At what strain along the line at right angles to a shortest lattice vector under uniaxial stress does the film height of ScTeCl (single layer) come to 5.67 Å, within 0.01 Å? This is settled by calculations with LDA in the unnamed code. Runs could be performed at 0, +1.2, +2.4 and +3.6 % and at no other settings.

Starting at 0 %, the result is 5.73 Å.

The first run, at the extreme end of the available settings, gives a value above the target, so only the settings on one side remain. The next is +2.4 %, which gives 5.60 Å.

Drawn through the last two runs, a straight line meets the target at about +1.1 %. The next run is at +1.2 %, the nearest setting, and gives 5.67 Å.

The search thus ends after three runs, the target of 5.67 Å being met within the tolerance.